Tuning the ionisation energy of GaP (wurtzite) through the thickness of a film with (11-20) faces

Which thickness of a film with (11-20) faces brings the ionisation energy of GaP (wurtzite) to 5.548 eV, give or take 0.010 eV? Runs with PBE in the unnamed plane-wave code settle it. The available runs cover 5.8, 7.8, 9.7 and 11.6 Å and nothing in between.

At 9.7 Å, the first calculation yields 5.471 eV. The result lies below the target, and one run cannot tell whether to raise or lower the setting. A second run at 11.6 Å probes this and gives 5.407 eV. That step went the wrong way, so the next run lies on the other side, at 5.8 Å. It gives 5.676 eV. Between 5.8 Å and 9.7 Å the value should pass the target, so 7.8 Å is the next choice. The result is 5.552 eV. This is within tolerance, so 7.8 Å is the answer, giving 5.552 eV after four runs.